Using TPSS in VASP 6.6.1, the band gap is calculated for one candidate after another, in order to find which of 9 crystals of space group Cm that contain phosphorus reaches 1.006 eV within 0.060 eV. Before these calculations, the structures were relaxed with PBE.

For each candidate, the already known mean atomic mass is listed below.

```
candidate,mean atomic mass (u)
Al5GaAs4P2,47
AlB5P6,22
AlIn4BiP4,82
AlIn4AuAs5P,91
AlGa2InP4,51
AlIn4SbP4,73
AlIn4AsP4,69
GaIn2Sb2P,96
AlIn5P6,66
```

Among crystals of space group Cm that contain phosphorus, the band gap has in earlier results mostly fallen as the mean atomic mass rises, and the search is guided accordingly.

1. For Al5GaAs4P2, the first candidate, the calculation gives 1.484 eV.
2. The result lies above the target. The next choice is therefore AlIn5P6, whose mean atomic mass of 66 u is higher. Its result is 0.971 eV.

This lies within the tolerance, and the crystal is accordingly the one sought.